# How the strain along [110] under uniaxial stress can be chosen to give Hg2ICl (I4mm) a set band gap

Using LDA (VWN) in FLEUR, we search for the strain along [110] under uniaxial stress at which the band gap of Hg2ICl (I4mm) equals 1.67 eV to within 0.01 eV. All crystal structures had first been relaxed with r2SCAN+D3(BJ), and the calculations were then carried out on those structures. The only settings at which we can run the calculation are 0, +1, +2 and +3 %.

The first run, at 0 %, gives 1.60 eV. A value that is too low at an end of the range tells us which way to go, since settings exist on one side only. The next step is +1 %, and this run gives 1.64 eV. Fitting a straight line to the last two points, we expect the target at about +1.8 %, so the next run is at +2 %, the nearest available setting. It yields 1.67 eV. This meets the target of 1.67 eV within the tolerance, which brings the search to an end.